Finding the biaxial strain in the (001) plane that gives FeCoN2 (P-4m2) the wanted minimum optical phonon frequency

So here's the problem: for FeCoN2 (P-4m2), what biaxial strain in the (001) plane gives a minimum optical phonon frequency of 122.46 cm⁻¹, to within 0.90 cm⁻¹? We'll work it out with PET-OMat-S calculations in UPET. We can only run the calculation at a fixed set of settings, namely 0, +0.8, +1.6 and +2.4 %.

At 0 %, the first calculation comes out at 110.96 cm⁻¹.

So the opening run was at the edge of the range, and it gave too low a value. There is no room to go further out, which means every remaining candidate is on one side. We take +1.6 % next and get 122.72 cm⁻¹.

This is close enough to the target of 122.46 cm⁻¹, and we can stop.